Target for this search: a band gap of 0.755 eV for WMoSe3S (P2_1/m), within 0.005 eV, set by choosing the pressure. The runs are done with vdW-DF-cx in Quantum ESPRESSO. As input, the calculations used structures previously relaxed with r2SCAN+D3(BJ). The available settings are 0, 0.5, 1 and 1.5 GPa, and runs at settings in between are not possible.

Starting at 0 GPa, the calculation gives 0.859 eV. Starting from an end setting gave a result that is too high. The search therefore proceeds in the one direction left open, to 1 GPa, where the result is 0.786 eV.

Following a linear estimate from the last two results, the target lies near 1.42 GPa, so the next run is at 1.5 GPa. It gives 0.754 eV. That is close enough to 0.755 eV, and the search stops after three runs.